We want to find the biaxial strain in the (010) plane at which WSnO4 (Pnna) has a density of 7.490 g/cm³, to within 0.030 g/cm³, using r2SCAN calculations in VASP. Calculations are available only at the following settings: -2.4, -1.2, 0, +1.2 and +2.4 %.

The search opens with a run at 0 %, which gives 7.353 g/cm³. The value so far is too low. Since stretching a crystal usually lowers its density, the next setting to try is -2.4 %, which gives 7.619 g/cm³.

The last two runs, joined by a straight line, suggest about -1.2 %. We therefore try -1.2 %, the nearest available setting, which gives 7.485 g/cm³. At -1.2 % we obtain 7.485 g/cm³, which meets the target. The search needed three runs.